# Biaxial strain in the (0001) plane needed to reach a target volume per atom for Si3Sn2C (P3m1)

For Si3Sn2C (P3m1), runs with SCAN in VASP 6.6.1 search for the biaxial strain in the (0001) plane that brings the volume per atom to 22.5 Å³, within 0.1 Å³. At settings other than 0, +1.5, +3 and +4.5 %, no runs can be done.

The search begins at 0 %, with a result of 20.9 Å³. So far the result is too low. Because stretching a crystal usually gives it more volume, the search turns to +3 %. The run there gives 21.9 Å³. Drawing a straight line through the last two points puts the target near +4.8 %, so +4.5 % comes next and gives 22.5 Å³. The target of 22.5 Å³ is met within the tolerance, and the search is complete after three runs.